### Finding the share of Al replaced by In that gives AlBN2 (P3m1) the wanted mean nearest-neighbour distance

The aim is to locate the share of Al replaced by In for which AlBN2 (P3m1) has a mean nearest-neighbour distance of 1.6895 Å, accurate to 0.0040 Å, and VASP 6.6.1 calculations at the PBEsol level serve this purpose. Only the settings 0, 33.3, 66.7 and 100 % are accessible to the calculations, which restricts the comparison to these points.

The opening run is made at 33.3 % and returns 1.6625 Å. Being too low, the value calls for a second run to find the direction, and at 66.7 % this yields 1.6823 Å. Moving in the right direction without yet reaching the target, the search proceeds to 100 %, where the result is 1.7024 Å. The target of 1.6895 Å falls between the results for 66.7 % and 100 %, two neighbouring settings, and since neither is within the tolerance, the search concluded without a match. The closest result is that of 66.7 %, at 1.6823 Å, while a straight line between the two points meets the target at about 79 %.